For ZrC (rock salt), the pressure giving a mean nearest-neighbour distance of 2.349 Å, within 0.001 Å, is located through MACE-MPA-0 calculations in MACE 0.3.16. Runs are possible only at 0, 2, 4 and 6 GPa.

Starting at 0 GPa gives 2.365 Å. Pressure usually brings the atoms closer together. As the value is too high, 4 GPa is the next setting to try. It gives 2.354 Å. The last two runs, joined by a straight line, meet the target at roughly 5.8 GPa. The next run is at 6 GPa: 2.349 Å. That meets the target within the tolerance. The search stops here after three runs.